### Tuning the mean nearest-neighbour distance of TiAlW (P-6m2) by pressure

For TiAlW (P-6m2), the pressure is sought at which the mean nearest-neighbour distance equals 2.648 Å to within 0.002 Å. The calculations employ RPBE and were run in VASP. Runs are possible at 0, 2.5, 5 and 7.5 GPa and at no other settings.

The initial run was made at 7.5 GPa and produced 2.622 Å. The value obtained so far is too low. Since pressure usually brings the atoms closer together, the next run was made at 5 GPa, which gives 2.634 Å. A straight line through the last two runs reaches the target at about 2.1 GPa. The nearest available setting is 2.5 GPa, which gave 2.647 Å. The search is therefore complete, having required three runs in total.